At which pressure does the change in volume per atom of ScInN2 (P3m1) reach -3.715 %, within 0.500 %? We answer this with LDA calculations in CP2K. Our calculations admit no settings other than 3, 6, 9 and 12 GPa.

We begin at 12 GPa and obtain -11.346 %. With the first run at the outermost setting and its value too low, all remaining settings lie on a single side. The calculation therefore continues with 6 GPa, which yields -3.924 %. Here the result reaches the target of -3.715 % within the tolerance, and the search ends.